Finding a target effective hole mass among crystals of three elements

Which of 9 crystals of three elements has an effective hole mass of 1.7 mₑ, within 0.1 mₑ? The effective hole mass is calculated with LDA in CP2K 2026.2, one candidate at a time.

From earlier calculations, each candidate has a known minimum direct gap:

| candidate | structure | minimum direct gap (eV) |
|---|---|---|
| Ga2PBr | R3m | 1.4 |
| LaScO3 | P3m1 | 3.8 |
| Si4Ge5Sn | I-4 | 1.2 |
| Si3SnO8 | P3m1 | 3.6 |
| Si7PbC8 | Pm | 1.3 |
| VGaO4 | Cmmm | 0.4 |
| Si3SnO8 | Cmmm | 3.7 |
| ZrSi3O8 | Cmmm | 2.7 |
| SiSeS | P3m1 | 1.4 |

The choice is guided by earlier results for crystals of three elements: where the minimum direct gap is larger, the effective hole mass is mostly larger too.

A first calculation, for LaScO3, returns 1.9 mₑ.

Since the result exceeds the target, Si3SnO8 (P3m1) follows, with a smaller minimum direct gap of 3.6 eV, and yields 1.9 mₑ.

Above target, so the search moves to a smaller minimum direct gap: ZrSi3O8 at 2.7 eV gives 1.7 mₑ.

The search ends here, after three runs: this crystal meets the target, 1.7 mₑ.